**Screening crystals of three elements for a specified effective electron mass**

The task is to find, among 13 crystals of three elements, a crystal with an effective electron mass of 0.87 mₑ within 0.03 mₑ. We use TPSS in VASP 6.6.1 and treat the candidates one by one. The crystal structures used here come from an earlier relaxation with r2SCAN. For each candidate, the minimum direct gap is already known from previous calculations. The table collects these values.

| candidate | structure | minimum direct gap (eV) |
|---|---|---|
| Hf3Ge3N8 | P-6 | 1.7 |
| BaTiO3 | cubic perovskite | 2.0 |
| ZrHfO4 | R-3m | 3.8 |
| Sn4Se7S | C2 | 1.5 |
| Al3InO6 | Cm | 3.6 |
| Al2Ga3Sb5 | C2 | 0.7 |
| K4ZnP2 | C222_1 | 1.4 |
| HfSnO4 | R-3m | 3.0 |
| Ag3AsS3 | R3c | 1.6 |
| Zn5SeS4 | Imm2 | 2.0 |
| ZnSn3S4 | P3m1 | 1.4 |
| Zn5Te4Se | Imm2 | 1.2 |
| Zr4Se7S | C2 | 1.8 |

For crystals of three elements, previous results indicate that minimum direct gap and effective electron mass mostly rise together, so that a larger minimum direct gap points to a larger effective electron mass. This serves as a guide in the search.

1. A first calculation, for HfSnO4, returns 0.35 mₑ.
2. We are below the target and move to ZrHfO4, whose minimum direct gap of 3.8 eV is larger. This gives 0.89 mₑ.

With this crystal the search reaches its goal. It takes two runs in all.